**Screening of crystals that contain phosphorus by minimum direct gap**

Which of 10 crystals that contain phosphorus has a minimum direct gap of 1.73 eV, within 0.04 eV? The minimum direct gap is calculated with HSE12 in VASP 6.6.1, one candidate at a time. Prior to these calculations, all structures had been relaxed with r2SCAN.

Candidates and their mean atomic masses, known in advance:

| candidate | structure | mean atomic mass (u) |
|---|---|---|
| CdSnAsP | I2_12_12_1 | 84.25 |
| Ga2BP3 | I-4m2 | 40.53 |
| ZnSnAsP | I2_12_12_1 | 72.50 |
| B3AsP2 | P3m1 | 28.22 |
| Ag3PSe4 | Pmn2_1 | 83.81 |
| RhPSe | P2_13 | 70.95 |
| In4CdP4Se | R3m | 77.46 |
| In2BP3 | I-4m2 | 55.56 |
| MgSnAsP | I2_12_12_1 | 62.23 |
| Al2BP3 | I-4m2 | 26.28 |

For crystals that contain phosphorus, a higher mean atomic mass has mostly been found together with a smaller minimum direct gap in earlier results. The next candidate was selected on this basis.

Al2BP3 is calculated first: 2.15 eV. To bring the value down, Ga2BP3 is calculated (mean atomic mass 40.53 u, higher): 1.73 eV. This matches the target within the tolerance, and the search ends with this crystal.